GaAlP2 (P3m1): vary pressure until the band gap is 1.307 eV (tolerance 0.007 eV). Calculated with LDA using Quantum ESPRESSO 7.5. Runs are available only at 0, 5, 10 and 20 GPa.

Start at 0 GPa. Result: 1.358 eV. Result of the first run is above the target. That run already sat at the limit of the range, so the search can only move one way. 10 GPa gives 1.304 eV.

This is within the tolerance around the target of 1.307 eV, so the search ends here after two runs. Exactly 1.307 eV would lie near 9.44 GPa, interpolating between the runs.